The task is to find the biaxial strain in the (0001) plane that brings the band gap of Ge3N4 (P6_3/m) to 1.755 eV, within 0.020 eV. Each run is a calculation with PBEsol in GPAW. Runs are possible only at the settings 0, +0.5, +1 and +1.5 %.

The first run is at 0 %. It gives 1.981 eV.

The first setting lies at the end of the range. Its value is too high. So the search continues on the one side that is left, with +1 %. This gives 1.760 eV.

The value matches the target within the tolerance. The search is complete after two runs.